Calculations with VASP at the PBE level were used to find the share of Ta replaced by In for which the mean nearest-neighbour distance of Ta (bcc) lies within 0.0200 Å of 3.0894 Å. Only a fixed set of settings could be run, namely 0, 25, 50, 75 and 100 %.

My first calculation was made at 25 % and gave 2.9071 Å. Too low a value and no indication of direction led to a second run, at 75 %, which yielded 3.1029 Å. The run at 75 % gave 3.1029 Å, which meets the target of 3.0894 Å. Between the runs, the value of 3.0894 Å would be met exactly at roughly 71.6 %.